### Tuning the pressure of Co (Pm-3m) by volume per atom

The aim is to find the volume per atom at which the pressure of Co (Pm-3m) reaches 7.9 GPa, within 2.0 GPa. Calculations with RPBE in the unnamed plane-wave code answer this. The set of possible settings was limited to 11.278, 11.768, 12.259, 12.749, 13.24 and 13.73 Å³.

A first calculation at 11.278 Å³ returns 16.9 GPa. The value obtained so far is too high. Since a smaller volume means a higher pressure, the search moves to 11.768 Å³. This run gives 7.5 GPa. The result falls within the tolerance. In total, the search took two runs.